# The effective electron mass across crystals of three elements: locating a target value

For 12 crystals of three elements, the effective electron mass is computed candidate by candidate with PBE in VASP until one reaches 0.80 mₑ within 0.03 mₑ.

Earlier calculations give the band gap of each candidate:

```
candidate  structure  band gap (eV)
MgZn4O5           Cm          1.062
ZnGa2Te4         I-4          1.012
InTlTe2       I4/mcm          0.579
Te3SeO12         P-1          0.859
ZnCd3S4        P-43m          1.201
MgTiO3        I4/mcm          2.145
Al7As5P2         R3m          1.417
TiGa2O5         C2/c          2.311
Al4GaSb5         R3m          0.535
Ag3PS3           R3c          1.333
PClF4         P4/nmm          2.437
SiSn3O8          R-3          0.986
```

For crystals of three elements, a larger effective electron mass is mostly found together with a larger band gap, according to earlier results. Candidates are chosen accordingly.

1. The first calculation, for Al7As5P2, yields 0.33 mₑ.
2. The value falls short of the target. MgTiO3, whose band gap is larger at 2.145 eV, is calculated next. It gives 0.81 mₑ.

With this result, the crystal matching the target of 0.80 mₑ is found.